## Mean nearest-neighbour distance of Cu3Sn (Pmmn) as a function of strain along [010] under uniaxial stress

The target is a mean nearest-neighbour distance of 2.6009 Å for Cu3Sn (Pmmn), to within 0.0010 Å. The setting varied is strain along [010] under uniaxial stress, and each run uses PET-OMAD-S in UPET 0.3.1. Of all possible settings, only -2.4, -1.2, 0, +1.2 and +2.4 % are covered by calculations.

A first calculation at 0 % returns 2.5945 Å. It is known that stretching a crystal usually moves its atoms apart. With the current value too low, the next run uses +1.2 % and yields 2.5975 Å. A straight line through the last two runs reaches the target at about +2.6 %. The nearest available setting is +2.4 %, which gives 2.6011 Å. Here the result is close enough to 2.6009 Å to fall within the tolerance, which ends the search.